**Which of the crystals that contain copper reaches a target elastic constant C12**

We search among 12 crystals that contain copper for one with an elastic constant C12 of 40 GPa within 7 GPa, computing one candidate at a time with PET-OMAD-S in UPET.

We take the formation energy of each candidate from earlier calculations and collect it in the table below.

| candidate | formation energy (eV/atom) |
|---|---|
| Cu4Ag2AuSn (P3m1) | 0.18 |
| TaCu (CsCl type) | 0.19 |
| HfTaCu2 (P-6m2) | 0.24 |
| Cu4SbAs (P4mm) | 0.03 |
| ZrZnCu2S4 (I-42m) | -0.81 |
| CuAuSb2 (P-3m1) | -0.04 |
| CuRe (P4/mmm) | 0.36 |
| Cu3AgRu4 (R-3m) | 0.39 |
| CuInS2 (P-4m2) | -0.51 |
| Cu2S (Pn-3m) | -0.02 |
| Li2Cu (R3m) | 0.05 |
| Cu6AsP (P4/mmm) | 0.02 |

Among crystals that contain copper, a higher formation energy mostly goes with a higher elastic constant C12, according to earlier results. We use this to pick the next candidate.

We begin with Cu2S and find 78 GPa.

This is too high, so we take a crystal with a lower formation energy next: CuAuSb2, whose formation energy is -0.04 eV/atom. It gives 77 GPa.

Too high. Next comes CuInS2, with a lower formation energy of -0.51 eV/atom. We obtain 40 GPa.

The value meets the target of 40 GPa within the tolerance, so this crystal is the one we want.